## Finding the biaxial strain in the (010) plane that gives PtIrGe2 (Pmc2_1) a chosen volume per atom

Goal: find the biaxial strain in the (010) plane at which the volume per atom of PtIrGe2 (Pmc2_1) equals 15.82 Å³ to within 0.03 Å³. Method: PBE calculations in GPAW. For this question, the set of allowed settings is fixed: -3.6, -2.4, -1.2 and 0 %.

The first setting tried is 0 %, which gives 16.33 Å³. At this point the result is too high. It is known that stretching a crystal usually gives it more volume. Applying this, the next setting is -1.2 %, and the run gives 16.14 Å³. A straight line through the last two runs reaches the target at about -3.2 %. The nearest available setting is -3.6 %, and it gives 15.80 Å³. This result is within the tolerance, and the search ends after three runs.